At which biaxial strain in the (001) plane does the volume per atom of InCuGeSe4 (I-4) come to 25.04 Å³, within 0.04 Å³? Calculations with AM05 in VASP answer this. The settings that can be run are -2, -1, 0, +1 and +2 %, and nothing in between.

Starting at 0 %, the result is 25.48 Å³.

So far the result is too high, and it is known that stretching a crystal usually gives it more volume. The search therefore continues with -1 % and obtains 25.26 Å³.

A straight line through the last two runs reaches the target at about -2.0 %. The nearest available setting is -2 %, which gives 25.03 Å³.

That is close enough to 25.04 Å³ to lie within the tolerance, so the search stops after three runs.